Among 12 crystals of space group P3m1, I looked for one with a Debye temperature of 405 K, give or take 20 K. Each candidate was calculated separately with PBEsol in the unnamed code.

The table below lists the mean nearest-neighbour distance of each candidate, as known from earlier calculations.

| candidate | mean nearest-neighbour distance (Å) |
|---|---|
| Rb2KTaNb2O9 | 2.086 |
| Mg3Te2Se | 2.676 |
| HfMnN2 | 1.917 |
| Ga4SbAs2P | 2.444 |
| ZrNbCN | 2.229 |
| FeCoNi | 2.459 |
| Al3NiCu | 2.424 |
| ZnCd5Te4Se2 | 2.689 |
| In2SbAs | 2.687 |
| Ta3MoC2 | 2.152 |
| GePb2C | 2.446 |
| GeSn2Se2S | 2.792 |

For crystals of space group P3m1, earlier results suggest that those with a larger mean nearest-neighbour distance mostly have a lower Debye temperature. That helps narrow down which candidate to try. Starting with Al3NiCu, the calculated Debye temperature is 583 K. Since the result is above the target, I picked a crystal with a larger mean nearest-neighbour distance, ZnCd5Te4Se2 with 2.689 Å, and got 172 K. Drawing a straight line through the previous two points, the target should be near a mean nearest-neighbour distance of 2.539 Å. The nearest remaining candidate is FeCoNi, at 2.459 Å, which gives 408 K. It's within the tolerance, so this is the one. Total: three runs.